The question is at which pressure the effective hole mass of KSn2Cl5 (I4/mcm) comes to 0.976 mₑ to within 0.020 mₑ. It is answered by calculations with r2SCAN in the unnamed code. Only the settings 0, 1, 2 and 4 GPa are available for the calculations.

Starting at 0 GPa, the calculation yields 1.447 mₑ. The first run used an end setting of the range and its result was too high, so only settings on one side remain. The next is 1 GPa, which gives 1.248 mₑ. On a linear estimate the target lies at about 2.4 GPa. Of the settings available, 2 GPa is nearest. It gives 1.124 mₑ. A straight line through the last two runs reaches the target at about 3.2 GPa. The nearest available setting is 4 GPa, which gives 0.975 mₑ. At 4 GPa, with 0.975 mₑ, the target is met. The search took four runs.